We want to find the share of Mo replaced by Sr at which Mo (bcc) has a lattice parameter a of 3.140 Å, to within 0.002 Å. The calculations are done with PBEsol in the unnamed code. Keep in mind that calculations are possible at 0, 1.85, 3.12 and 6.25 % and at no other settings.

We begin with 0 %, which yields 3.131 Å. We started at the edge of the range of settings, and the value obtained there falls short of the target. This leaves only one side open. The second step therefore takes 3.12 %, and the calculation returns 3.148 Å. The last two runs, joined by a straight line, point to roughly 1.7 %. At 1.85 %, the nearest setting available, the result is 3.141 Å. The target is reached within the tolerance after three runs, and the search is complete.